At which biaxial strain in the (0001) plane does the density of B2PN (R3m) come to 2.978 g/cm³, within 0.010 g/cm³? This is determined by calculations with PBE in CP2K 2026.2. The search is confined to 0, +1, +2 and +3 %, since runs are possible at these settings only.

Starting at 0 %, the result is 3.109 g/cm³. The result so far is too high, and stretching a crystal usually lowers its density. On that basis the search continues with +1 %, which returns 3.054 g/cm³. A straight line through the last two runs reaches the target at about +2.4 %. The nearest available setting, +2 %, gives 3.001 g/cm³. The value moved toward the target without reaching it. A run further on, at +3 %, yields 2.949 g/cm³. The search stops here without a result inside the tolerance. The target, 2.978 g/cm³, falls between the values from the neighbouring settings +2 % and +3 %. Setting +2 % gives the closest value, 3.001 g/cm³. By linear interpolation, the target would be reached at about +2.4 %.